For Ti2TaPd3Ge3 (Amm2), find the biaxial strain in the (100) plane at which the mean nearest-neighbour distance comes to 2.5586 Å within 0.0020 Å. Each run is a calculation with PET-OMat-S in UPET. At settings other than -1.5, 0, +1.5 and +3 %, no runs are possible.

The first run, at +1.5 %, gives 2.5863 Å. So far the result is too high, and stretching a crystal usually moves its atoms apart. This points to 0 % as the next setting. It gives 2.5724 Å. Next comes −1.5 %, the available setting nearest to −1.5 %, where a straight line through the last two runs reaches the target. It gives 2.5589 Å. Here the result meets the target of 2.5586 Å within the tolerance, and the search is finished.